Goal: find the pressure at which the volume per atom of CdO (rock salt) equals 12.7 Å³ to within 0.1 Å³. Method: r2SCAN calculations in GPAW. Only the following settings can be used in a run: 0, 4, 8 and 16 GPa.

At 0 GPa, the first run gives 13.0 Å³. The next run uses 8 GPa and gives 12.4 Å³. This choice follows from two facts: the value so far is too high, and pressure lowers the volume per atom. A straight line through the last two runs reaches the target at about 4.0 GPa. The nearest available setting is 4 GPa, and it gives 12.7 Å³. With 12.7 Å³ at 4 GPa, the target of 12.7 Å³ is met.

For reference, the runs described so far are given below in the order of calculation.

```
pressure (GPa)	volume per atom (Å³)
0	13.0
8	12.4
4	12.7
```